Ta5Nb (P2/m): biaxial strain in the (001) plane required for a target density

The aim is the biaxial strain in the (001) plane that brings the density of Ta5Nb (P2/m) to 15.181 g/cm³, within 0.010 g/cm³. Calculations with r2SCAN in VASP 6.6.1 answer this. The accessible settings are limited to 0, +0.5, +1 and +1.5 %.

At 0 %, the first run yields 15.256 g/cm³. The current value is too high, and stretching a crystal usually lowers its density. Accordingly, +0.5 % is tried next and yields 15.185 g/cm³. This is within tolerance of the target, and the search ends.